The aim here is to find the biaxial strain in the (11-20) plane for which GaAs (wurtzite) has a volume per atom of 22.23 Å³, within 0.09 Å³, using bond-order calculations in LAMMPS 22 Jul 2025. Runs are limited to -3, -1.5, 0, +1.5 and +3 %, and no intermediate settings are available.

We begin at 0 %, which gives 22.71 Å³.

So far the value is too high. It is known that stretching a crystal usually gives it more volume. The search therefore moves to -1.5 %, which gives 22.28 Å³.

This agrees with the target of 22.23 Å³ within the tolerance, and the search ends after two runs.